A formation energy of −1.07 eV/atom, to within 0.08 eV/atom, is wanted from among 15 crystals that contain tungsten. The formation energy is worked out in the unnamed plane-wave code with PBEsol, one crystal at a time. Values of mean nearest-neighbour distance for the candidates come from earlier calculations and are given below.

| candidate | structure | mean nearest-neighbour distance (Å) |
|---|---|---|
| TiW3N4 | P-6m2 | 2.1370 |
| Ti3WGe8 | Amm2 | 2.5782 |
| W2MoO9 | Cmmm | 1.8982 |
| TaW2 | Fmmm | 2.7263 |
| TiWSi2Ge2 | C2 | 2.5412 |
| TiWGe4 | P4/mmm | 2.7065 |
| W3P | I-42m | 2.4557 |
| TaCuW2 | F-43m | 2.7072 |
| ZrTiW2N4 | I-4m2 | 2.1395 |
| WSiGe | Fdd2 | 2.6196 |
| HfWO5 | Pmc2_1 | 1.8432 |
| Ti2W3N5 | P-6m2 | 2.1418 |
| WSnO5 | Cm | 1.9199 |
| Ti2Ru3W | P4/mmm | 2.6215 |
| VW2Si6 | Fmmm | 2.5699 |

Among crystals that contain tungsten, a larger mean nearest-neighbour distance has mostly gone with a higher formation energy in earlier results. The search uses this as a guide, within crystals that contain tungsten.

WSiGe is calculated first and gives −0.08 eV/atom. Above the target, so the search moves to a smaller mean nearest-neighbour distance. Ti2W3N5, with 2.1418 Å, gives −1.01 eV/atom. Having found the crystal that meets the target, the search stops after two runs.